The question addressed here is which pressure brings the density of SnF4 (C2/c) to 5.47 g/cm³, to within 0.02 g/cm³, and it is answered by a series of PET-OMat-S+D3(BJ) calculations with UPET 0.3.1. Runs are available at 0, 1, 2, 3 and 4 GPa and at no other setting.

The search opens with a run at 2 GPa, which gives 5.61 g/cm³.

As the current result is too high and pressure raises the density, the search continues on the side this indicates, with 0 GPa. That run gives 5.29 g/cm³.

A straight line through the last two runs reaches the target at about 1.1 GPa. The nearest available setting is 1 GPa, and there the calculation gives 5.48 g/cm³.

That is close enough to the target, so the search stops at this point, having taken three runs.